Target: band gap of 3.018 eV, within 0.100 eV, among 12 crystals of space group I-42d that contain nitrogen. Method PBE, program GPAW, one candidate per run. Values of mean nearest-neighbour distance for the candidates are known from earlier calculations and are given in the following table.

```
candidate  mean nearest-neighbour distance (Å)
MgSiN2                                  1.8537
TiSi2N4                                 1.7909
MgSnN2                                  2.0957
GeSnN2                                  2.0635
SiGeN2                                  1.9177
AgPN2                                   1.8472
Si2GeN4                                 1.7739
BeSiN2                                  1.7660
Si2PbN4                                 1.8167
InAlN2                                  1.9820
Ge2SnN4                                 1.9038
MgHfN2                                  2.0877
```

The selection was guided by earlier results for crystals of space group I-42d that contain nitrogen, according to which those with a larger mean nearest-neighbour distance mostly have a smaller band gap. Starting with MgSnN2, a band gap of 1.000 eV is obtained. This is too low, so a crystal with a smaller mean nearest-neighbour distance is taken next: Ge2SnN4, with 1.9038 Å. It gives 0.806 eV. Ge2SnN4 does not follow the rule of thumb: its result moved away from the target. Factors besides the mean nearest-neighbour distance matter. Search continued. To raise the value, BeSiN2 is calculated (mean nearest-neighbour distance 1.7660 Å, smaller): 3.543 eV. From a straight line through the latest two points, a mean nearest-neighbour distance of about 1.7924 Å is expected. TiSi2N4 (1.7909 Å) is calculated next: 2.088 eV. The target corresponds, by a straight line through the two latest results, to a mean nearest-neighbour distance of about 1.7750 Å. Si2GeN4 is closest at 1.7739 Å. It gives 3.022 eV. With this result the search ends, since this crystal is the one being looked for.